Finding the share of Hf replaced by Ti for a target mean nearest-neighbour distance in HfSiC2 (R3m)

The workflow varies the share of Hf replaced by Ti for HfSiC2 (R3m). It stops when the calculated mean nearest-neighbour distance is within 0.0020 Å of 1.9395 Å. All runs use PET-MAD-S 1.6+D3(BJ) in UPET. Only the settings 0, 33.3, 66.7 and 100 % are available for runs.

Run one uses 66.7 %. It yields 1.9281 Å.
The value is too low. One run is not enough to know which way to go. A second run at 100 % provides this. It gives 1.9172 Å.
A linear estimate from the last two runs puts the target near 32 %. The closest setting that can be used is 33.3 %. It gives 1.9403 Å.
The result matches the target of 1.9395 Å within the tolerance. No further runs are needed.